**A search through crystals of four elements for a given volume per atom**

There are 9 crystals of four elements to choose from. We look for one with a volume per atom of 26.5 Å³, within 0.6 Å³. The volume per atom is calculated with MACE-MPA-0 in MACE, one candidate at a time. The following table gives the known mean atomic mass of every candidate.

| candidate | structure | mean atomic mass (u) |
|---|---|---|
| Sr2ZrHfO6 | C2/m | 54.1 |
| KLaCr2O6 | P4/mmm | 37.8 |
| MgAg2GeSe4 | I-42m | 78.6 |
| Ga2InBSb4 | P3m1 | 94.0 |
| Al2GaInS6 | P-3m1 | 43.1 |
| Li2Mg2Pb2O5 | P-3m1 | 50.6 |
| Al2Ga2Sb3P | P-4m2 | 73.7 |
| Sc2TeSeO | R3m | 62.5 |
| LaGdSO2 | P3m1 | 72.0 |

Among crystals of four elements, a higher mean atomic mass mostly goes with a larger volume per atom. This is known from earlier results. It guides the choice of candidates.

Li2Mg2Pb2O5 is calculated first. Its volume per atom is 12.3 Å³. The result is below the target. The next candidate should have a higher mean atomic mass. We take Ga2InBSb4, whose mean atomic mass is 94.0 u. It gives 28.3 Å³. We are above the target. Next is MgAg2GeSe4, with a lower mean atomic mass of 78.6 u. Its result is 26.8 Å³. This crystal meets the tolerance. The search ends after three runs.